## Selecting from crystals that contain titanium by formation energy

This section identifies which of 14 crystals that contain titanium has a formation energy of -0.481 eV/atom, within 0.050 eV/atom. We calculated candidates one by one with PET-OMat-S in UPET. The table below lists the mean nearest-neighbour distance of each candidate from earlier calculations.

| candidate | mean nearest-neighbour distance (Å) |
|---|---|
| MgTiBi2S6 (R3) | 2.523 |
| Ti2Nb3CrN6 (Cm) | 2.105 |
| TiWSi4 (F222) | 2.514 |
| Ti4BS2N (P-3m1) | 2.265 |
| TiCr2Ga5 (I4/mmm) | 2.630 |
| TiW2 (I4/mmm) | 2.725 |
| Ti2TaPdSi4 (Pmmm) | 2.556 |
| TiCu2Mo (Pmn2_1) | 2.593 |
| Ti3Ga2Cu3B (Amm2) | 2.404 |
| HfTi3CN3 (Amm2) | 2.155 |
| Ti2CN (Imm2) | 2.155 |
| TiAlPt2 (P4/mmm) | 2.687 |
| TiAlAu (P6_3/mmc) | 2.672 |
| Hf2TiNb2C5 (I4mm) | 2.218 |

For crystals that contain titanium, earlier results show that the formation energy is mostly higher where the mean nearest-neighbour distance is larger. The search made use of this.

For Ti2TaPdSi4, the first candidate, the formation energy is -0.385 eV/atom. The result exceeds the target. TiWSi4, with its smaller mean nearest-neighbour distance of 2.514 Å, gives -0.450 eV/atom. The result is within the tolerance, so the search ends with this crystal after two runs.